Which of 11 crystals of two elements has a mean nearest-neighbour distance of 2.2342 Å, within 0.0300 Å? We calculate the mean nearest-neighbour distance one candidate at a time with LDA in CP2K.

The mean atomic masses of all candidates are available beforehand and listed here:

| candidate | mean atomic mass (u) |
|---|---|
| LaGa6 (Pm-3m) | 80 |
| MgTe (R3m) | 76 |
| CuS2 (R-3m) | 43 |
| MgS2 (R-3m) | 29 |
| SnSe2 (Fdd2) | 92 |
| SiSe2 (Ibam) | 62 |
| Si3Ge (C2/m) | 39 |
| ZrCd2 (cubic Laves) | 105 |
| NiSi (CsCl type) | 43 |
| SiS2 (P3_221) | 31 |
| InSb (Pmmn) | 118 |

The choice is guided by earlier results for crystals of two elements, where a higher mean atomic mass mostly went along with a larger mean nearest-neighbour distance.

First up is Si3Ge, which gives 2.3406 Å.

The value is above the target. A lower mean atomic mass is therefore sought, and MgS2 (29 u) is calculated next, giving 2.2453 Å.

The result is close enough to 2.2342 Å, so we have found the crystal we were after.